### Screening of crystals that contain titanium for a target longitudinal speed of sound

From 14 crystals that contain titanium, a crystal with a longitudinal speed of sound of 6.6 km/s, within 0.2 km/s, was sought. Each candidate was calculated individually with PBEsol in the unnamed code. The table below lists the mean atomic mass, known in advance for each candidate.

| candidate | mean atomic mass (u) |
|---|---|
| CdTiO3 (R3c) | 41.7 |
| TiRu (CsCl type) | 74.5 |
| TiTaSiC3 (Imm2) | 48.8 |
| Ti3Mo3C2N4 (P-3m1) | 42.6 |
| HfTi3C4 (P4/mmm) | 46.3 |
| ZrHfTi2O8 (Pm) | 41.1 |
| Ti6Ta (I4/mmm) | 66.9 |
| Ti3Mo3C2O4 (P-3m1) | 43.3 |
| TiPdSi (P-62m) | 60.8 |
| TiVCN (P3m1) | 31.2 |
| TiGeO3 (cubic perovskite) | 33.7 |
| Ti3AlN4 (R-3m) | 28.3 |
| TiCoAg2 (P4mm) | 80.6 |
| ZrTiGe (P-62m) | 70.6 |

Earlier results for crystals that contain titanium showed that those with a higher mean atomic mass mostly had a lower longitudinal speed of sound. This guided the choice of candidates.

The search began with Ti3AlN4, which gave 10.3 km/s. The result was too high, so a crystal with a higher mean atomic mass was chosen next: TiPdSi, with a mean atomic mass of 60.8 u. It gave 6.6 km/s. This matched the target of 6.6 km/s within the tolerance, so this crystal was the one being looked for.